Goal: pick, from 12 crystals of space group I4/mmm, a crystal with a maximum zone-centre phonon frequency without LO shift of 617.38 cm⁻¹ within 20.00 cm⁻¹. The maximum zone-centre phonon frequency without LO shift comes from PBE runs in VASP 6.6.1, one candidate at a time. The table below lists the bulk modulus of each candidate from earlier calculations.

| candidate | bulk modulus (GPa) |
|---|---|
| CsRb3H2Br2 | 11 |
| Ba2HfO4 | 110 |
| BaAg2Se2 | 48 |
| YSc2InN4 | 175 |
| Sc3In2N5 | 181 |
| Sc2AlN3 | 206 |
| Sn | 46 |
| HfTi2CN2 | 257 |
| Sc2InN3 | 186 |
| HfTi2C3 | 240 |
| Nb2WMo2 | 231 |
| SrCa2F6 | 74 |

For crystals of space group I4/mmm, earlier results link a higher bulk modulus to a higher maximum zone-centre phonon frequency without LO shift in most cases, and the search follows this trend. Starting with Sc2AlN3, we obtain 700.75 cm⁻¹. That is too high, so the next candidate has a lower bulk modulus: Sc3In2N5, at 181 GPa. It gives 606.18 cm⁻¹. That result matches the target within the tolerance, and this crystal is the one the search looks for.